The target is a formation energy of -1.843 eV/atom, within 0.070 eV/atom, among 15 crystals that contain gallium. The formation energy is obtained for one candidate at a time from LDA calculations in CP2K. The following table lists the volume per atom of the candidates, taken from earlier calculations.

```
candidate           volume per atom (Å³)
Al4GaIn3As8 (Amm2)                24.132
GaIn2BiP2 (P3m1)                  26.610
GaIn4BSb6 (Cm)                    29.682
GaHO2 (Pnnm)                       7.612
GaAlN2 (R-3m)                      8.670
Ga2GeSb2Te7 (P3m1)                27.938
Sc6GaInN8 (C2/m)                  10.914
Ga3SbAs4 (P3m1)                   24.548
Sc2AlGaN4 (R3m)                    9.792
ScAlGa2N4 (Pm)                    11.566
AlGa3P4 (R3m)                     19.789
AlGa2In3Sb6 (Cm)                  30.804
Al4GaP5 (Imm2)                    19.950
AlGaAg2Se4 (I-4)                  23.628
MgGaInSnN4 (Pm)                   13.350
```

In earlier results for crystals that contain gallium, the volume per atom and the formation energy mostly rise together: a larger volume per atom goes with a higher formation energy. This is used to select candidates.

The search begins with MgGaInSnN4, which gives -0.514 eV/atom. This is too high, so a crystal with a smaller volume per atom is taken next: GaHO2, whose volume per atom is 7.612 Å³. It gives -1.895 eV/atom. This crystal is the one looked for, and no further candidates need to be examined.